Runs with LDA in Quantum ESPRESSO 7.5 determine at which biaxial strain in the (001) plane the volume per atom of AgCl (rock salt) equals 19.110 Å³, within 0.010 Å³. The search is limited to the settings -0.5, 0, +0.5 and +1 %.

A first run at +1 % returns 19.370 Å³. The value so far is too high. Since stretching a crystal usually gives it more volume, the search moves to +0.5 %, which gives 19.281 Å³. A straight line through the two latest results meets the target near −0.46 %, so the next run uses −0.5 % and returns 19.115 Å³. This lies within the tolerance of the target, so the search ends here.